The target was a density of 6.54 g/cm³, within 0.01 g/cm³, for CrMoSi2 (P2_1), to be reached by choosing the biaxial strain in the (100) plane. The calculations were done with PBEsol in SIESTA. Runs were possible only at -1.6, -0.8, 0, +0.8 and +1.6 %.

The first calculation was done at +1.6 % and gave 6.33 g/cm³. The last value was too low. The next setting, 0 %, was taken from the side indicated by the fact that stretching a crystal usually lowers its density, and the run gave 6.47 g/cm³. From the last two runs, a linear estimate placed the target near -0.80 %. The closest setting that could be used was -0.8 %, where the value was 6.53 g/cm³. Since this lay within the tolerance, the search was complete.